# Selecting from crystals of space group Cmmm by Fermi velocity

The question is which of 10 crystals of space group Cmmm has a Fermi velocity of 3.72 ×10⁵ m/s, within 0.10 ×10⁵ m/s. The Fermi velocity is calculated for one candidate at a time with LDA in VASP 6.6.1. Earlier calculations provide the volume per atom for every candidate. These values are given in the following table.

| candidate | volume per atom (Å³) |
|---|---|
| Mn3Co | 10.2 |
| ZrNb | 19.0 |
| CuIr | 13.0 |
| CoMo3 | 13.8 |
| Ta2CuRu | 14.8 |
| TiTa | 16.5 |
| TiTaSi2 | 14.6 |
| NbMo | 16.1 |
| HfTiSi2 | 15.3 |
| Ta2SiGe | 15.7 |

In earlier results for crystals of space group Cmmm, the Fermi velocities and volumes per atom mostly rise together: a larger volume per atom goes with a higher Fermi velocity. The search draws on this.

Beginning with TiTaSi2, the calculation yields a Fermi velocity of 4.53 ×10⁵ m/s. As the value is too high, a candidate with a smaller volume per atom is selected, namely CuIr, with 13.0 Å³. Its result is 4.33 ×10⁵ m/s. Because the result lies above the target, the choice falls on a crystal with a smaller volume per atom, namely Mn3Co (10.2 Å³). The calculated value is 2.07 ×10⁵ m/s. The search is concluded without a match. On the basis of the results so far and the rule guiding the search, the desired crystal should have a volume per atom between 10.2 Å³ and 13.0 Å³, yet none of the untried candidates falls within that interval. The closest result was that of CuIr, at 4.33 ×10⁵ m/s.